Search among crystals of space group I422 for a given formation energy

Using PBE in GPAW 26.7.0, candidates from 9 crystals of space group I422 are calculated one after another to find a formation energy of −0.28 eV/atom, within 0.03 eV/atom. The table below lists the mean nearest-neighbour distance for each candidate, taken from earlier calculations.

```
candidate	mean nearest-neighbour distance (Å)
Nb2Se8I	2.53
HgRhPb4	3.05
ZnAl4Pd	2.62
Al4CuRh	2.57
KNaBr2F8	2.07
In4CuAu	2.88
HgPtPb4	3.07
AuRhPb4	3.01
NiAuPb4	2.99
```

Among crystals of space group I422, a larger mean nearest-neighbour distance has mostly gone with a higher formation energy in earlier results. The choice of candidates follows this trend.

The first candidate is HgRhPb4, with a formation energy of 0.03 eV/atom. The value lies above the target, so the search turns to a smaller mean nearest-neighbour distance and takes In4CuAu, at 2.88 Å. This gives −0.09 eV/atom. The last two results, joined by a straight line, point to a mean nearest-neighbour distance near 2.61 Å. Next is ZnAl4Pd, whose mean nearest-neighbour distance of 2.62 Å is closest, and it gives −0.28 eV/atom. That value lies close enough to −0.28 eV/atom, and this crystal ends the search after three runs.